## Tuning the change in volume per atom of Co3Pt (Cu3Au type) through the pressure

Here the task is to find which pressure gives Co3Pt (Cu3Au type) a change in volume per atom of -4.61 %, within 0.30 %, and SevenNet-l3i5 calculations in SevenNet do the work. We're limited here, because the only settings available for a run are 5, 10, 15 and 20 GPa.

First we try 5 GPa. That gives -2.29 %. The first run lay at the limit of the available settings, and its value is too high. Of the settings left, 15 GPa is taken next. The result is -6.45 %. A straight line through the last two runs reaches the target at about 10.6 GPa. The nearest setting we can use is 10 GPa, and it gives -4.45 %. This lands close enough to -4.61 %, so we are done after three runs.